**Screening crystals of space group Pmn2_1 for a specified effective hole mass**

With PBEsol in VASP, 9 crystals of space group Pmn2_1 are calculated one at a time until an effective hole mass within 0.09 mₑ of 1.13 mₑ is found. The candidates and their minimum direct gap, as obtained in earlier calculations, are set out below.

```
candidate  minimum direct gap (eV)
Li3BiO4                        1.3
FePI                           0.8
FeSeS                          1.0
Li3SbO4                        2.7
Li3PO4                         6.1
Li3AsO4                        4.4
LiYTi2O6                       2.9
GaInTeS                        1.0
Ga2AsCl                        1.0
```

Within crystals of space group Pmn2_1, the minimum direct gap and the effective hole mass have so far tended to rise together, those with a larger minimum direct gap mostly having a larger effective hole mass. This informs the selection.

The first candidate is FeSeS, and its effective hole mass comes out at 0.74 mₑ. Since the value lies below the target, Li3BiO4 is chosen for its larger minimum direct gap of 1.3 eV. Its result is 1.06 mₑ. This is the crystal that was sought, and the search ends.